This page records a search among 12 crystals of space group P-6m2 that contain bromine for a formation energy of -1.205 eV/atom (tolerance 0.030 eV/atom). Each candidate was calculated individually with PET-OMat-S as implemented in UPET. For each candidate, the mean nearest-neighbour distance has already been calculated. These values are collected below.

```
candidate	mean nearest-neighbour distance (Å)
Ca2AsBr	2.94
Rb3BrCl2	3.39
In3BrCl2	3.25
Ti4P2IBr	2.57
Rb4CuPBr3	3.14
Rb4CuBiBr3	3.35
Ti2PBr	2.54
Rb4CuSbBr3	3.30
YBe2BrN2	2.04
RbTiPBr2	2.69
Ca2BiBr	3.21
Ag3BrCl2	2.83
```

Earlier results for crystals of space group P-6m2 that contain bromine show that those with a larger mean nearest-neighbour distance mostly have a lower formation energy. This tendency guides the choice of the next candidate.

The value obtained for Ag3BrCl2, the starting candidate, is -0.495 eV/atom.

To lower the result, a candidate with a larger mean nearest-neighbour distance is needed. Rb3BrCl2, at 3.39 Å, gives -1.981 eV/atom.

Linear estimate from the last two points: target at a mean nearest-neighbour distance of about 3.10 Å. Closest remaining candidate: Rb4CuPBr3, at 3.14 Å. Result: -1.191 eV/atom.

This is the crystal that was looked for, and the search concludes after three runs.